# Finding the share of Pb replaced by Cd that gives CsPbF3 (cubic perovskite) the wanted mean nearest-neighbour distance

At which share of Pb replaced by Cd does the mean nearest-neighbour distance of CsPbF3 (cubic perovskite) reach 2.436 Å, within 0.003 Å? To answer this, we ran r2SCAN calculations in VASP 6.6.1. Keep in mind that results exist only at 0, 33.3, 66.7 and 100 %.

The first run, at 0 %, gives 2.616 Å.
An extreme setting was tried first. The value there is too high. Only one direction is left open. Setting 33.3 % is run next. It yields 2.507 Å.
Going by a straight line through the last two runs, the target should be at about 55 %. Running at the nearest setting, 66.7 %, gives 2.446 Å.
Since the last step helped but not enough, we push on to 100 %, which gives 2.430 Å.
This search has no setting that works. The target of 2.436 Å sits between the results for 66.7 % and 100 %, which are next to each other among the available settings, and neither is close enough. Of the two, 100 % comes nearest with 2.430 Å. A linear interpolation gives about 88 % for the target.